**Screening crystals that contain sulfur by elastic constant C33**

Target: an elastic constant C33 of 54.8 GPa, within 3.0 GPa, among 13 crystals that contain sulfur. Candidates were calculated one by one with r2SCAN+D3(BJ) in the unnamed code. Earlier calculations give the formation energy of each candidate:

```
candidate          formation energy (eV/atom)
Zn3TeS2 (I-4m2)                       −0.8090
YBiS2O (P4/nmm)                       −2.0110
Zn2Cd4TeS5 (P3m1)                     −0.8062
PtSnS4 (P3m1)                         −0.5485
SnSeS (P3m1)                          −0.5077
WMoS4 (P-6m2)                         −1.0332
PtS2 (CdI2 type)                      −0.5236
HfMoS4 (P-6m2)                        −1.2725
Bi2Sb2S3 (R-3m)                       −0.3388
In4TeSeS2 (P3m1)                      −0.6275
WMoSe2S2 (P-6m2)                      −0.8303
Ga4Se3S (P3m1)                        −0.7129
LuBiS2O (P4/nmm)                      −1.9410
```

Going by earlier results for crystals that contain sulfur, candidates with a higher formation energy should mostly have a lower elastic constant C33, so the choice is made on that basis. For PtSnS4, the first candidate, the elastic constant C33 is 30.4 GPa. Below the target, hence a lower formation energy: WMoSe2S2, with −0.8303 eV/atom, gives 54.0 GPa. That identifies the crystal sought, and no further candidates are needed.